At which pressure does the lattice parameter a of AlIn4BN6 (P3m1) come to 3.2879 Å, within 0.0080 Å? Calculations with CHGNet 0.3.0 in the chgnet package are used to answer this. Runs can be performed at 0, 4, 8, 12 and 16 GPa, and at no other setting.

The first run, at 0 GPa, gives 3.4051 Å. It is known that pressure usually shortens the lattice parameters. As the value was too high, the search moved to 4 GPa, and the result was 3.3523 Å. A straight line through the last two runs reaches the target at about 8.9 GPa. The nearest available setting is 8 GPa, which gives 3.3243 Å. From a straight line through the two latest runs, the target lies at about 13.2 GPa. The nearest setting available is 12 GPa. It gives 3.2927 Å. This lies within the tolerance of the target value, and the search ends here.

All runs are collected in the following table in the order of execution.

```
pressure (GPa)   a (Å)
0               3.4051
4               3.3523
8               3.3243
12              3.2927
```